Sought among 8 crystals that contain hydrogen: a band gap of 2.0 eV, within 0.1 eV. Candidates are calculated one at a time with r2SCAN+rVV10 in the unnamed plane-wave code. Prior structure relaxation: rVV10.

The candidates with their known mean atomic mass:

\begin{tabular}{lrr}
\hline
candidate & structure & mean atomic mass (u) \\
\hline
VCuH4O4 & P-1 & 18 \\
LiCoH4O4 & P-1 & 13 \\
NiCuH4O4 & P-1 & 19 \\
MnFeH4O4 & P2/m & 18 \\
CoCuH4O4 & P-1 & 19 \\
FePtH4O4 & P2/m & 32 \\
FeNiH4O4 & P2/m & 18 \\
CoAuH4O4 & P-1 & 32 \\
\hline
\end{tabular}

In earlier results for crystals that contain hydrogen, mean atomic masses and band gaps mostly move in opposite directions: a higher mean atomic mass usually means a smaller band gap. This guides the choice.

For MnFeH4O4, the first candidate, band gap is 0.5 eV. Since the target is undershot, the next candidate is LiCoH4O4, whose mean atomic mass is lower at 13 u, and it returns 2.0 eV. This crystal is the one looked for, and the search ends here.